# Among crystals that contain magnesium: a crystal with a target minimum direct gap

For 8 crystals that contain magnesium, a minimum direct gap of 0.41 eV is sought, within 0.04 eV. One candidate at a time is calculated, using LDA in Quantum ESPRESSO. Before these calculations, the structures had been relaxed with r2SCAN. The candidates are listed below, with their known mean atomic mass.

| candidate | structure | mean atomic mass (u) |
|---|---|---|
| MgWO4 | P2/c | 45.4 |
| CaMg2Bi2 | P-3m1 | 101.3 |
| CaMg2Sb2 | P-3m1 | 66.4 |
| MgSiGeSnN4 | Cm | 37.5 |
| MgZn2Se2S | Imm2 | 57.5 |
| CaMg2As2 | P-3m1 | 47.7 |
| MgCdSe2 | P-3m1 | 73.7 |
| MgPb2SeS2 | I4/mmm | 97.0 |

Earlier results are available for crystals that contain magnesium. They show that those with a higher mean atomic mass mostly have a smaller minimum direct gap, and the candidates are chosen accordingly.

1. A first calculation is made for MgWO4. It gives 3.36 eV.
2. The result is too high. A higher mean atomic mass is therefore sought. CaMg2Bi2 is chosen (101.3 u), and it gives 0.42 eV.

This is the crystal that was looked for, and the search ends.